Goal: among 8 crystals of three elements, one with an elastic constant C44 of 134.11 GPa, within 3.00 GPa. The elastic constant C44 is calculated per candidate with PET-OMAD-S in UPET. The following table gives the volume per atom of the candidates, taken from earlier calculations.

| candidate | structure | volume per atom (Å³) |
|---|---|---|
| CuAu5Sn6 | R-3 | 21.8 |
| TaNb2P3 | I4/mmm | 16.0 |
| K2IBr | P4/mmm | 39.3 |
| NbRhGe | half-Heusler | 17.2 |
| Al2InAs3 | I-4m2 | 24.5 |
| LiBiTe2 | R-3m | 28.4 |
| Li2ZnGe | F-43m | 14.0 |
| MoTe3O12 | R-3 | 12.8 |

Earlier results for crystals of three elements suggest a rule. Those with a larger volume per atom mostly show a lower elastic constant C44, and this steers the choice.

1. The search begins with TaNb2P3, which gives 14.77 GPa.
2. The result falls short of the target. We pick a crystal with a smaller volume per atom, MoTe3O12 at 12.8 Å³, and obtain 135.37 GPa.

The result matches the target of 134.11 GPa, so this is the crystal sought. The search ends after two runs.